# Lattice thermal conductivity at 300 K of GaP (zinc blende) as a function of pressure

Question: at which pressure does the lattice thermal conductivity at 300 K of GaP (zinc blende) reach 97.12 W/(m K), within 0.70 W/(m K)? We answer this with PET-OMat-S calculations in UPET. Only the settings 0, 0.5, 1 and 2 GPa are available for runs.

Run 1 is at 1 GPa and gives 104.60 W/(m K). Too high so far. We do not yet know which way to move, so we test 0 GPa. This gives 96.73 W/(m K). The result falls within the tolerance. The search is done, with two runs in total. An interpolation between runs places the exact value of 97.12 W/(m K) at about 0.050 GPa.